Goal: a mean nearest-neighbour distance of 2.0118 Å (tolerance 0.0005 Å) for GaInN2 (P3m1), by adjusting the strain along [0001] under uniaxial stress. Method: PBEsol in Quantum ESPRESSO 7.5. Calculations can be carried out at -1, -0.5, 0, +0.5 and +1 % and at no other setting.

I started at 0 % and obtained 2.0089 Å. So far the result is too low. It is known that stretching a crystal usually moves its atoms apart. On that basis I continued with +0.5 %, which gave 2.0116 Å. The result lies within the tolerance of the target, so no further runs are needed.